Finding the share of Ge replaced by Hf at which SiGe5N8 (R-3m) has the wanted mean nearest-neighbour distance

The question for SiGe5N8 (R-3m) is at which share of Ge replaced by Hf its mean nearest-neighbour distance reaches 2.030 Å, within 0.006 Å. We answer it with PBEsol calculations in VASP. We can run the calculation at 0, 40, 60, 80 and 100 %, but not at settings between these values.

The first run, at 60 %, gives 1.991 Å. This is too low. A single run says nothing about which way the value moves, so we tried 0 % as well and got 1.907 Å.

From a linear estimate through the last two points, the target lies near 88 %. We ran the closest available setting, 80 %, and obtained 1.993 Å. The last step went the right way but not far enough, so the next run is at 100 %, further on. It gives 2.028 Å. This lies close enough to the target value of 2.030 Å, so no further runs are needed.